The question here is the biaxial strain in the (001) plane at which the strain normal to the plane of Mn3Ga4Ni9 (P4/mmm) comes to -2.35 %, within 0.20 %. It is answered by calculations with PBE in VASP. Calculations can be done at -1.6, -0.8, +0.8 and +1.6 % and at no other setting.

A first calculation at +0.8 % yields -1.18 %.

It is known that a crystal that is stretched in a plane usually gets thinner across it. With the current value too high, the search continues at +1.6 %, which yields -2.42 %. The result lies close enough to -2.35 %, so the search stops after two runs.